Calculations with r2SCAN in the unnamed plane-wave code are used to find the isotropic strain at which PbS (rock salt) has a band gap of 0.45 eV, to within 0.02 eV. Calculations are available for -3, -2.5, -2, -1.5, -1, -0.5 and 0 % only.

The search is started at 0 %, which gives 0.69 eV. Since the value at the extreme setting was already too high, the search is limited to the settings on one side. −1 % is tried next and gives 0.58 eV. The target is estimated at about −2.18 % by a straight line through the last two points. A run at −2 %, the nearest available setting, gives 0.45 eV. This is within the tolerance, and the search is ended.